To pin down the thickness of a film with (11-20) faces at which Zn2CdO3 (P3m1) had a minimum direct gap of 0.780 eV, within 0.020 eV, a series of PBE runs was made in VASP. Only a fixed set of settings was available for the simulations: 5.1, 6.7, 8.4 and 10.1 Å.

Starting at 8.4 Å, the calculation returned 0.881 eV.

That was too high, and a single run could not show which way to go, so a second run followed at 5.1 Å. It gave 1.179 eV.

Since the last step had gone the wrong way, a run at 10.1 Å, on the opposite side, followed. It gave 0.791 eV.

This matched 0.780 eV closely enough, and the search was complete.